Which of 14 crystals of four elements has a maximum zone-centre phonon frequency without LO shift of 685.4 cm⁻¹, within 30.0 cm⁻¹? Candidates were calculated one after another with PET-OMat-S in UPET. For each candidate, the table below lists the volume per atom from earlier calculations.

```
candidate           volume per atom (Å³)
AlIn2SbP2 (I4mm)                   23.68
LiTl2SbI6 (Fm-3m)                  41.73
HfSi4GeN8 (Pm)                     11.99
Mn5HgTe4Se2 (P3m1)                 30.89
ZrHf2MoO8 (P2)                     14.11
BeAg2SnSe4 (I-4)                   25.15
Mg2SiGeN4 (P2_1)                   11.44
Zr3TiAl3Si (Pm)                    18.16
Ni4CuAuSn2 (R-3m)                  14.08
HfNbW2C3 (R3m)                     12.38
TiAlCoNi (P4mm)                    12.74
TaPb2BiO6 (Fm-3m)                  15.84
GaNiIrBi (Pmn2_1)                  18.32
LiZnAuSn (F-43m)                   18.22
```

Guided by earlier results for crystals of four elements, candidates were chosen on the basis that a larger volume per atom mostly goes with a lower maximum zone-centre phonon frequency without LO shift among them.

1. Starting with Mg2SiGeN4, we obtain a maximum zone-centre phonon frequency without LO shift of 877.9 cm⁻¹.
2. Being too high, the value calls for a larger volume per atom. For Zr3TiAl3Si, with 18.16 Å³, the result is 331.4 cm⁻¹.
3. Assuming a linear relation between the last two points, the target corresponds to a volume per atom of roughly 13.81 Å³. Among the candidates left, Ni4CuAuSn2 is closest at 14.08 Å³, and it yields 210.0 cm⁻¹.
4. Against the expected trend, Ni4CuAuSn2 moved the result further from the target. Since the volume per atom does not account for everything, we continued. Being too low, the value calls for a smaller volume per atom. For HfSi4GeN8, with 11.99 Å³, the result is 1045.6 cm⁻¹.
5. From the last two results, a straight line meets the target at a volume per atom of roughly 12.89 Å³. Among those left, TiAlCoNi is nearest with 12.74 Å³, and its result is 363.1 cm⁻¹.
6. Next, HfNbW2C3 was chosen for its smaller volume per atom of 12.38 Å³, since the previous value was too low. It yields 677.9 cm⁻¹.

The target is reached for HfNbW2C3, at 677.9 cm⁻¹, after six runs in total.